This search determines which of 9 crystals that contain sodium reaches a formation energy of −2.354 eV/atom within 0.080 eV/atom. The formation energy is obtained with PBE in VASP 6.6.1, for one candidate per run. Candidates and their known mean atomic mass:

| candidate | mean atomic mass (u) |
|---|---|
| Na4Cd2CS2 (P4/mmm) | 43.7 |
| Na3I2Cl (P-3m1) | 59.7 |
| Ba2NaLiBi2 (P-62m) | 120.4 |
| Na2OsO4 (P-62m) | 42.9 |
| KNaGeAs2 (Ima2) | 56.9 |
| Na3ScCl4F2 (I4/mmm) | 29.4 |
| Rb3NaMg4F12 (Im-3m) | 30.2 |
| NaAu3O2 (P-3m1) | 107.6 |
| NaLiAs2F12 (R-3m) | 25.5 |

In earlier results for crystals that contain sodium, crystals with a higher mean atomic mass mostly also had a higher formation energy, and this is used to direct the search.

Candidate 1: Na2OsO4. Calculated formation energy: −1.357 eV/atom. The value is too high. NaLiAs2F12, with its lower mean atomic mass of 25.5 u, is calculated next and yields −2.360 eV/atom. This crystal meets the criterion, which concludes the search.